### Finding the biaxial strain in the (100) plane that gives Al3FeCo4 (P4/mmm) a target mean nearest-neighbour distance

Using PBE in GPAW 26.7.0, we seek the biaxial strain in the (100) plane for which the mean nearest-neighbour distance of Al3FeCo4 (P4/mmm) comes to 2.480 Å, allowing a tolerance of 0.001 Å. Runs were possible at 0, +1, +2 and +3 % and at no other settings, which limits the question to these points.

The search opens with a run at 0 %, which gives 2.464 Å.
The value so far was too low. Because stretching a crystal usually moves its atoms apart, the next run used +1 %, which gave 2.471 Å.
Following a linear estimate of about +2.3 % from the last two runs, we take the closest available setting, +2 %, which gives 2.480 Å.
The result falls within the tolerance, which ends the search after three runs.

The following table summarizes each of the runs described above, listed in the order they were made.

```json
[
  {"strain (%)": 0, "mean nearest-neighbour distance (Å)": 2.464},
  {"strain (%)": 1, "mean nearest-neighbour distance (Å)": 2.471},
  {"strain (%)": 2, "mean nearest-neighbour distance (Å)": 2.480}
]
```